**Finding the pressure that gives KLaZr2O6 (Pmm2) a target lattice parameter b**

This search asks at which pressure the lattice parameter b of KLaZr2O6 (Pmm2) reaches 8.34 Å, within 0.01 Å. PBE calculations in CP2K answer it. A run is possible at 0, 2, 4, 6 and 8 GPa, and at no setting in between or beyond.

A first run at 0 GPa returns 8.37 Å.

The current value is too high, and pressure usually shortens the lattice parameters. The search therefore continues with 4 GPa, where it finds 8.31 Å.

A straight line through the last two runs reaches the target at about 2.0 GPa. The nearest available setting is 2 GPa, which gives 8.34 Å.

This value falls within the tolerance of the target, so the search ends here after three runs.